For MgZn4O5 (C2/m), the thickness of a film with (100) faces is varied until the mean nearest-neighbour distance equals 2.03 Å within 0.01 Å. All runs use r2SCAN in the unnamed plane-wave code. Calculations are possible at 4.3, 8.7, 13 and 17.4 Å and at no other setting.

The search begins at 13 Å, which gives 2.00 Å. Too low. Since one run does not show which way to go, 17.4 Å is tried next and gives 2.03 Å. The target of 2.03 Å is met within the tolerance. The search is complete after two runs.